Which of 13 crystals that contain zinc gives a transverse speed of sound of 3.18 km/s? We accept results within 0.06 km/s. Calculations use HSE06 in the unnamed plane-wave code, one candidate at a time. Earlier calculations cover the volume per atom of each candidate. The values are collected in this table.

| candidate | structure | volume per atom (Å³) |
|---|---|---|
| ZnO | wurtzite | 11.9 |
| Zn2CdCo6Si3 | Cmmm | 11.4 |
| ZnSnO3 | R3c | 11.2 |
| Zn3SiGe2P6 | C2 | 19.7 |
| HfZn3AlGa2 | C2/m | 18.2 |
| Zn3Be3Te4Se2 | P1 | 23.7 |
| MgZnS2 | P3m1 | 21.3 |
| ZnTe | R3m | 29.0 |
| Zn2AlAuTe4 | I-42m | 29.5 |
| Y3Mg2Zn | P-3m1 | 26.1 |
| ZnGaCuS3 | Cm | 19.3 |
| ZnS | R3m | 20.0 |
| MnZnF6 | Fm-3m | 13.9 |

Among crystals that contain zinc, a larger volume per atom mostly goes with a lower transverse speed of sound. This comes from earlier results. It helps us pick the next candidate.

For ZnTe, the first candidate, we get 2.08 km/s.

The value falls short. MnZnF6 has a smaller volume per atom, namely 13.9 Å³. We calculate it and get 3.20 km/s.

This crystal meets the target of 3.18 km/s within the tolerance. We stop here, after two runs.